# Looking for the biaxial strain in the (0001) plane that gives SiC (P6_3mc) the wanted in-plane stress

This search looks for the biaxial strain in the (0001) plane that brings the in-plane stress of SiC (P6_3mc) to 15.3 GPa (tolerance 2.0 GPa). Calculations use PBE in VASP. The available settings are limited to -3, -1.5, +1.5 and +3 %, and the answer must be sought among these.

Run 1 at +1.5 % gives 8.2 GPa.

With the value too low and knowing that more stretching needs more tensile stress, we step over to +3 %. That run gives 15.3 GPa.

That is within the tolerance, so the search stops here after two runs.